# Tuning the density of Y2NiRu3 (R-3m) by biaxial strain in the (11-20) plane

To find the biaxial strain in the (11-20) plane that gives Y2NiRu3 (R-3m) a density of 8.993 g/cm³ (within 0.010 g/cm³), we ran a series of PET-OMAD-S calculations in UPET. For this question, the choice is limited to 0, +1, +2 and +3 %, since those are the only settings at which runs are possible.

Run 1 is at +1 % and yields 8.932 g/cm³.

The current value is too low, and stretching a crystal usually lowers its density. This points to 0 % as the next setting. The run gives 8.989 g/cm³.

This falls inside the tolerance, so no further runs are needed. In total the search took two runs.